Screening crystals that contain germanium to match a target minimum direct gap

Which of 13 crystals that contain germanium had a minimum direct gap of 0.92 eV, within 0.10 eV? To find out, we calculated the minimum direct gap of one candidate at a time, using PBE in SIESTA 5.4.2. As a first step, done beforehand, the crystal structures had been relaxed with r2SCAN. To guide the search, we used the mean atomic mass, which was already known for all candidates. The table below gives it.

```
candidate    structure  mean atomic mass (u)
GeO2            rutile                    35
Mg2GeO4          P-3m1                    26
Si3Ge3N8            Pm                    30
MgGe2SnN4           Cm                    43
Zr2HfGeO8         Amm2                    47
Mg2HfGeO6           R3                    40
MgHfCdGeO6          R3                    48
SiGeO4             I-4                    27
Mg2TiGeO6           R3                    27
ScTaGe2O6         Amm2                    47
HfGeSO2         P4/mmm                    63
Sc2GeTe2Se2      I-4m2                    82
Y2GeTe4          I-4m2                   109
```

Our choice was guided by earlier results for crystals that contain germanium. In those, a higher mean atomic mass had mostly come with a smaller minimum direct gap.

Our first calculation was for Mg2HfGeO6, which gave 4.31 eV. Since the value was too high, the next candidate needed a higher mean atomic mass. We took Sc2GeTe2Se2 (82 u), which gave 0.51 eV. Too low. We moved to a crystal with a lower mean atomic mass and chose HfGeSO2, at 63 u. Its result was 0.97 eV. That was close enough, and we had found the crystal we were after.